The aim is to find the share of S replaced by Se for which Mo2TeS3 (single layer) has a mean nearest-neighbour distance of 2.4368 Å, with a tolerance of 0.0050 Å. Each run is a calculation with PBEsol in GPAW. Keep in mind that runs exist for 0, 33.3, 66.7 and 100 % only.

The search begins with a run at 33.3 %. The result is 2.4598 Å. Too high. Since one point says nothing about the direction, we make a second run at 0 %, which gives 2.4392 Å. That is close enough to the target of 2.4368 Å, and the search ends after two runs.